Among 9 films with (100) faces that contain phosphorus, which reaches an ionisation energy of 5.02 eV to within 0.03 eV? Calculations with VASP at the PBEsol level, one crystal at a time, decide it. The table lists the band gap of each candidate, taken from earlier calculations.

```
candidate,crystal structure,film,band gap (eV)
In3As2P(100),Imm2,6.4 Å,0.4
LiMnPO4(100),I-4,9.7 Å,1.6
Ga3Sb2P(100),Imm2,4.2 Å,1.2
Al6AsP4N(100),–,"8 Å, N at the surface",1.3
NaZnP(100),P4/nmm,12.0 Å,0.8
GaIn4As4P(100),I-4m2,8.4 Å,0.9
Al2AsP(100),Pmn2_1,7.9 Å,1.7
Al2Ga2InP5(100),Imm2,3.9 Å,1.7
Al5As4P(100),I-4,17.8 Å,0.4
```

Following earlier results for films with (100) faces that contain phosphorus, in which a larger band gap mostly came with a higher ionisation energy, the choice is made accordingly.

The search begins with Al2AsP(100), at 5.69 eV. Too high. Next is Ga3Sb2P(100), with the smaller band gap of 1.2 eV, giving 5.03 eV. That matches 5.02 eV within tolerance, and this crystal is the one looked for, found after two runs.